## A target band gap among crystals of space group Pm that contain nitrogen

This workflow searches 11 crystals of space group Pm that contain nitrogen for one whose band gap equals 1.775 eV to within 0.100 eV, calculating candidates one after another with SCAN in VASP. Before these calculations, the crystal structures had been relaxed with a different method, r2SCAN. The mean atomic mass of every candidate is already known and is listed in the table below.

| candidate | mean atomic mass (u) |
|---|---|
| SiGe5N8 | 36 |
| Hf2Nb2CN3 | 75 |
| Si3Ge3N8 | 30 |
| Si3Ge2PbN8 | 39 |
| Si5SnN8 | 27 |
| Ta2WMoCN | 111 |
| AlIn2AsN4 | 48 |
| V2WCN2 | 54 |
| Ta2WCN2 | 98 |
| ZrSi3Ge2N8 | 31 |
| SiGe3Sn2N8 | 43 |

Earlier results for crystals of space group Pm that contain nitrogen indicate that a higher mean atomic mass mostly goes with a smaller band gap, and the workflow uses this to choose among the candidates. The first candidate is SiGe5N8, whose band gap comes out as 3.006 eV. Since the result lies above the target, a crystal with a higher mean atomic mass is taken next: V2WCN2, at 54 u, which gives 0.000 eV. From the last two points, a linear estimate suggests a mean atomic mass of roughly 43 u. The candidate nearest to this is SiGe3Sn2N8, with 43 u, and its result is 1.807 eV. This crystal satisfies the target within the tolerance, which ends the search after three runs.